Searching among films with (001) faces for a chosen ionisation energy

Calculations with PBEsol in Quantum ESPRESSO 7.5 are made one candidate at a time, to find which of 16 films with (001) faces has an ionisation energy of 6.22 eV, within 0.10 eV.

Earlier calculations already give the band gap of each candidate, as the table shows.

| candidate | crystal structure | film | band gap (eV) |
|---|---|---|---|
| Rb2KI3(001) | – | 10 Å, Rb at the surface | 3.97 |
| Cu2S(001) | P4_32_12 | 7.8 Å | 0.92 |
| Sr2Ca3Cl10(001) | – | 10 Å, Sr at the surface | 4.74 |
| La2SO6(001) | C2/c | 4.0 Å | 4.19 |
| AlHO2(001) | Pa-3 | 7.1 Å | 4.07 |
| LiAlO2(001) | P4_12_12 | 9.4 Å | 3.82 |
| SiGeO4(001) | P-42_1m | 11.1 Å | 0.99 |
| BaS2(001) | Cmcm | 15.0 Å | 0.79 |
| PdPtSe4(001) | P2_1/c | 8.9 Å | 0.34 |
| C(001) | Ia-3 | 4.5 Å, H-capped | 2.79 |
| Cd2P3I(001) | C2/c | 3.7 Å | 1.24 |
| LiCl(001) | rock salt | 7.6 Å | 5.84 |
| YNbO4(001) | P2/c | 7.9 Å | 3.57 |
| AlGaInN3(001) | P2_1 | 14.7 Å | 1.60 |
| La2CdSnO6(001) | P2_1/c | 6.0 Å | 2.15 |
| RbAuTe(001) | Pmma | 21.6 Å | 0.83 |

Guided by earlier results for films with (001) faces, the search relies on the finding that those with a larger band gap mostly show a higher ionisation energy.

A calculation for RbAuTe(001) opens the search and yields 3.50 eV. To bring the value up, a crystal with a larger band gap is chosen: Sr2Ca3Cl10(001), at 4.74 eV. It gives 6.23 eV. This is the crystal the search was looking for, found after two runs.